At which pressure does the lattice parameter a of Ni3Sn4 (C2/m) come to 11.67 Å, within 0.03 Å? Calculations with r2SCAN in the unnamed plane-wave code answer this. Runs are available only at the following settings: 0, 5, 10, 15 and 20 GPa.

The search starts at 10 GPa, which gives 11.87 Å. At this point the value is too high. We know that pressure usually shortens the lattice parameters. Following that, the next choice is 15 GPa, and the result is 11.76 Å. A linear estimate based on the last two runs suggests 19.1 GPa. Since 20 GPa is the nearest setting available, that is where the next run goes. It gives 11.65 Å. That falls within the tolerance, which completes the search in three runs.